Identification of a crystal of prescribed transverse speed of sound among crystals of three elements

A transverse speed of sound of 2.43 km/s, to within 0.05 km/s, is sought among 10 crystals of three elements. One candidate at a time is calculated with MACE-MPA-0 in MACE. For each candidate, the mean nearest-neighbour distance from earlier calculations is given in the table below.

```
candidate,mean nearest-neighbour distance (Å)
RbBiO2 (R-3m),2.59
NiPtIr6 (P-6m2),2.69
Al6CuRu2 (C2/m),2.58
TaAlCo6 (P-6m2),2.49
Zr2Hf2N3 (R3m),2.27
LaLuS3 (C2/m),2.72
ThLuAl6 (P-6m2),2.84
TiAl2Co (P4/mmm),2.57
CaPbSe2 (R-3m),3.03
Cr3InN (Pm-3m),2.13
```

The choice is guided by earlier results for crystals of three elements, in which the transverse speed of sound is mostly lower where the mean nearest-neighbour distance is larger. The first candidate is CaPbSe2, and its transverse speed of sound comes out as 2.10 km/s. The value falls short of the target. Next, ThLuAl6 is chosen for its smaller mean nearest-neighbour distance (2.84 Å), and 2.47 km/s is obtained. The target, 2.43 km/s, is met by this crystal, which is therefore the one sought.